# Finding the strain along [0001] under uniaxial stress that gives ScFeBi2O6 (R3) the wanted uniaxial stress

Here the target is a uniaxial stress of -0.833 GPa for ScFeBi2O6 (R3), within 0.200 GPa, and the quantity we vary is the strain along [0001] under uniaxial stress. Calculations are done with PBEsol in the unnamed plane-wave code. Keep in mind that calculations are available only at -1.5, -0.75, +0.75 and +1.5 %, so the answer has to be one of these settings.

A first run at -1.5 % gives -1.777 GPa.
So far the result is too low. Recall that more stretching needs more tensile stress. Following that, we try -0.75 % next and obtain -0.883 GPa.
The run at -0.75 % gives -0.883 GPa and meets the target of -0.833 GPa, after two runs.